Dependence of the transverse speed of sound of C (diamond) on the pressure and choice of a working point

We look for the pressure that brings the transverse speed of sound of C (diamond) to 12.266 km/s within 0.006 km/s, calculating with PBE in Quantum ESPRESSO. The possible settings for a run are limited to 0, 3, 6, 9 and 12 GPa, so the answer has to be found among these values.

Starting at 0 GPa, the result is 12.182 km/s. At the outer end of the range, the first run fell short of the target. This leaves one direction open, and the protocol continues with 3 GPa. The value obtained there is 12.215 km/s. A straight line through the last two runs reaches the target at about 7.6 GPa. The nearest available setting is 9 GPa, which gives 12.277 km/s. Since the results at 3 GPa and 9 GPa bracket the target, 6 GPa is chosen in between and yields 12.247 km/s. The target of 12.266 km/s is bracketed by the neighbouring settings 6 GPa and 9 GPa, but it is reached by neither of them within the tolerance. The smaller deviation belongs to 9 GPa, with 12.277 km/s. Drawing a straight line between the two results, the target would lie at about 7.9 GPa.